## Finding the pressure at which NaCoO2 (R-3m) reaches the wanted maximum zone-centre phonon frequency without LO shift

At which pressure does the maximum zone-centre phonon frequency without LO shift of NaCoO2 (R-3m) come to 607.80 cm⁻¹, within 3.00 cm⁻¹? We answer this with PBE calculations in VASP. Only the settings 0, 5, 10, 15 and 20 GPa are available for runs.

We start at 0 GPa and obtain 557.25 cm⁻¹. Result of the first run: too low, at the end of the range of settings. The search therefore continues on the one remaining side, with 10 GPa, which gives 593.29 cm⁻¹. A straight line through the last two runs reaches the target at about 14.0 GPa. The nearest available setting, 15 GPa, gives 609.18 cm⁻¹. The target, 607.80 cm⁻¹, is met within tolerance. Search complete.

Summary of all runs so far, in the order they were made:

\begin{tabular}{lr}
\hline
pressure (GPa) & max. phonon at Γ, no LO shift (cm⁻¹) \\
\hline
0 & 557.25 \\
10 & 593.29 \\
15 & 609.18 \\
\hline
\end{tabular}